# Which of the films with (001) faces that contain silver has the wanted work function

The task was to find a crystal with a work function of 4.129 eV, within 0.030 eV, among 13 films with (001) faces that contain silver. Calculations used PBE in Quantum ESPRESSO, one crystal after another. The mean nearest-neighbour distance of every candidate was already known from earlier calculations. Here they are.

| candidate | crystal structure | film | mean nearest-neighbour distance (Å) |
|---|---|---|---|
| CdAg2(001) | Immm | 13.5 Å | 2.9121 |
| Ti2Ag(001) | I4/mmm | 12.1 Å | 2.8584 |
| Al2CuAgPt(001) | – | 9 Å, Pt at the surface | 2.5071 |
| Ag3Ir2(001) | – | 10 Å, Ir at the surface | 2.8576 |
| Ag(001) | fcc | 6.2 Å | 2.9032 |
| Zr2Ag(001) | I4/mmm | 12.1 Å | 3.0101 |
| RbBaAg2O4(001) | – | 9 Å, Rb at the surface | 2.1918 |
| Al2NiCuAg(001) | – | 9 Å, Ni at the surface | 2.4221 |
| Al2CuAg2(001) | – | 9 Å, Ag at the surface | 2.6505 |
| Ca2Ag7(001) | Cmcm | 7.1 Å | 2.9383 |
| Sc3Ag2Au4(001) | – | 13 Å, Ag at the surface | 2.8932 |
| Al3Ag(001) | C2/m | 14.9 Å | 2.7897 |
| Al2CuAgAu(001) | – | 9 Å, Au at the surface | 2.5611 |

Among films with (001) faces that contain silver, a larger mean nearest-neighbour distance had mostly gone with a smaller work function in earlier results. We used this to choose.

The first candidate was Ag(001). Its work function came out as 4.326 eV.

That was too high. So a crystal with a larger mean nearest-neighbour distance came next: Zr2Ag(001), with 3.0101 Å. It gave 3.731 eV.

Fitting a straight line to the last two results gave a mean nearest-neighbour distance of about 2.9386 Å. The next run was on Ca2Ag7(001), with 2.9383 Å. The value was 4.000 eV.

We drew a straight line through the last two results. It reached the target at a mean nearest-neighbour distance of about 2.9039 Å. The closest remaining candidate was CdAg2(001) (2.9121 Å). It gave 4.121 eV.

The crystal matched the target. We stopped here.